Searching films with (11-20) faces for a given ionisation energy

Among 8 films with (11-20) faces, one is wanted with an ionisation energy of 5.93 eV, give or take 0.05 eV. The ionisation energy comes from AM05 calculations in SIESTA, run for one candidate at a time. All calculations start from structures that had already been relaxed with PBEsol. From earlier calculations, the candidates have the following values of band gap.

| candidate | crystal structure | film | band gap (eV) |
|---|---|---|---|
| AlWN2(11-20) | P3m1 | 5.9 Å | 0.34 |
| Ge2SnSe3(11-20) | P3m1 | 8.0 Å | 0.77 |
| GaIn2Sb3(11-20) | P3m1 | 6.8 Å | 0.16 |
| AlGa2In2As5(11-20) | R3m | 4.1 Å | 1.73 |
| ZnHgS2(11-20) | P3m1 | 5.9 Å | 2.17 |
| ZnCdSe2(11-20) | R3m | 8.3 Å | 1.87 |
| GeSn4Te4Se(11-20) | R3m | 4.3 Å | 0.77 |
| K5Br2Cl3(11-20) | R-3m | 4.5 Å | 5.04 |

Earlier results for films with (11-20) faces show that those with a larger band gap mostly have a higher ionisation energy, which helps guide the choice.

First up is GaIn2Sb3(11-20), with a result of 4.45 eV.

To bring the value up, a crystal with a larger band gap is needed. ZnHgS2(11-20), with a band gap of 2.17 eV, gives 5.94 eV.

That matches 5.93 eV within the tolerance, so this crystal is the one sought, found after two runs.